Finding the biaxial strain in its plane that gives SnSb2Te4 (single layer) a target band gap

The question is at which biaxial strain in its plane the band gap of SnSb2Te4 (single layer) reaches 0.59 eV, within 0.02 eV. I approached it with PBE calculations in VASP 6.6.1. The available settings are limited to -1.2, 0, +1.2 and +2.4 %, so the answer has to be taken from among these.

At 0 %, the calculation gives 0.62 eV.

Because the result is too high and the trend is not yet known, I ran a second calculation at +1.2 %. The result was 0.54 eV.

Neither 0 % nor +1.2 % gives a result within the tolerance, although the target of 0.59 eV lies between their results and the two are neighbouring settings. The search therefore ends with no match. The better of the two is 0 %, at 0.62 eV, and a straight line between the results would meet the target near +0.5 %.